This memo records a search for the pressure at which CaSe (rock salt) has a band gap of 2.35 eV, within 0.01 eV, using MS2 in GPAW 26.7.0. Runs are available only at the following settings: 0, 1, 2 and 4 GPa.

The search starts at 0 GPa, which gives 2.53 eV. Result of the first run, made at an extreme setting: too high. This leaves settings on one side only. 1 GPa is run next and gives 2.48 eV. From a straight line through the two latest results, the target falls at roughly 3.6 GPa. The closest available setting is 4 GPa. It yields 2.35 eV. This is within tolerance of the target, and the search ends.